### A search among crystals of four elements for a given density: progress report

Among 10 crystals of four elements, we want one with a density of 6.2 g/cm³, accepting a deviation of up to 0.2 g/cm³. The candidates are run one by one with PET-MAD-S 1.6 in UPET. For each candidate we already know the mean atomic mass, as shown below.

| candidate | mean atomic mass (u) |
|---|---|
| Sc2AlInN4 (Imma) | 36.0 |
| KCuAgI3 (Pmm2) | 98.5 |
| ScTaInC (P-3m1) | 88.2 |
| Zn2Cd4Te3Se3 (Cm) | 100.0 |
| ZnGaNO (Pmc2_1) | 41.3 |
| Na2Bi2TeS3 (Cm) | 86.0 |
| LuYAuOs (F-43m) | 162.8 |
| NaLiNb2Se6 (R32) | 69.0 |
| MgVAsO6 (Cm) | 27.4 |
| AlGa5In2As8 (I-4m2) | 75.3 |

A useful guide comes from earlier results for crystals of four elements: where the mean atomic mass is higher, the density is mostly higher as well.

Our first calculation was for KCuAgI3. Its density is 4.9 g/cm³. Too low. We therefore moved to a higher mean atomic mass and took Zn2Cd4Te3Se3, with 100.0 u. It yields 5.6 g/cm³. Since the value is too low, we picked LuYAuOs, which has a higher mean atomic mass of 162.8 u. The result is 13.1 g/cm³. The search has ended without a match. Taken together, the results so far and the rule that guided the search place the wanted crystal at mean atomic mass between 100.0 u and 162.8 u, but none of the untried candidates falls in that range. The nearest result came from Zn2Cd4Te3Se3, at 5.6 g/cm³.